Our question concerns Hf3Nb3C2N4 (C2/m): which strain along [100] under uniaxial stress yields a transverse strain of -0.167 % within 0.030 %? We proceed by running PET-OMat-S calculations in UPET 0.3.1. Since calculations could be done at -1, -0.5, +0.5 and +1 % only, the question must be answered among these values.

The search opens with a run at -1 %, which gives 0.322 %.

With the value too high, the relevant fact is that a crystal that is stretched in one direction usually shrinks across it. Accordingly the next run uses +0.5 %, giving -0.167 %. This is within the tolerance, so the search ends here.